## Finding a crystal with a given effective electron mass among crystals that contain selenium

This record follows a search through 8 crystals that contain selenium for an effective electron mass of 0.77 mₑ, within 0.02 mₑ. Each candidate is calculated in turn with PBE+D2, using Quantum ESPRESSO. All crystal structures were first relaxed with PBE+D3(BJ), and the calculations were then done on those structures.

For each candidate, the minimum direct gap from earlier calculations is as follows.

```
candidate	structure	minimum direct gap (eV)
GaIn3Se3S	P3m1	0.465
ScSbTeSe2	R3m	0.616
Ga4Se3S	P3m1	0.928
In4Se3S	P3m1	0.383
GaInSe2	R3m	0.328
Al4Se3S	P3m1	2.192
MoSe2	P6_3/mmc	1.458
In2SeS	P-3m1	0.551
```

Earlier results for crystals that contain selenium show that those with a larger minimum direct gap mostly have a larger effective electron mass. This guides the choice of the next candidate.

Starting with ScSbTeSe2, we obtain 0.54 mₑ. The value lies below the target. The next candidate, Ga4Se3S, has a larger minimum direct gap of 0.928 eV and yields 0.14 mₑ. Contrary to the rule of thumb, Ga4Se3S takes us further from the target. The minimum direct gap clearly does not decide everything, and we carry on. Since the value falls short of the target, Al4Se3S was taken next because of its larger minimum direct gap of 2.192 eV. The result is 0.77 mₑ. That matches the target of 0.77 mₑ, so this crystal is the one sought.